To find an elastic constant C11 of 75 GPa, within 4 GPa, among 16 crystals that contain gallium, I ran vdW-DF-cx calculations in SIESTA for one candidate after another.

The mean nearest-neighbour distance of each candidate is known from earlier calculations and is listed below.

\begin{tabular}{lr}
\hline
candidate & mean nearest-neighbour distance (Å) \\
\hline
GaInTe2 (P-6m2) & 2.706 \\
AgGaS2 (P-4m2) & 2.374 \\
Sc2AlGaN4 (P4/mmm) & 2.145 \\
ScGa3 (Cu3Au type) & 2.889 \\
Ga4AsN3 (P-43m) & 2.077 \\
GaTlSb2 (P-4m2) & 2.756 \\
GaInS2 (P-6m2) & 2.462 \\
AlGa2Sb3 (I-4m2) & 2.681 \\
GaInS2 (R3m) & 2.464 \\
GaIn3Sb2As2 (R3m) & 2.674 \\
GaInS2 (P6\_3mc) & 2.462 \\
Sc2GaInS6 (R3) & 2.489 \\
GaAgTe2 (P-4m2) & 2.698 \\
AlGa2As3 (I-4m2) & 2.483 \\
GaS (R-3m) & 2.368 \\
Ga4SbN3 (P-43m) & 2.129 \\
\hline
\end{tabular}

For crystals that contain gallium, previous results indicate that the mean nearest-neighbour distance and the elastic constant C11 tend to move in opposite directions: where the mean nearest-neighbour distance is larger, the elastic constant C11 is mostly lower. This informs the order of candidates. Starting with Sc2GaInS6, the result is 125 GPa. That is too high, so the next candidate should have a larger mean nearest-neighbour distance: GaIn3Sb2As2, at 2.674 Å. It gave 77 GPa. With this result, the crystal sought has been found, after two runs.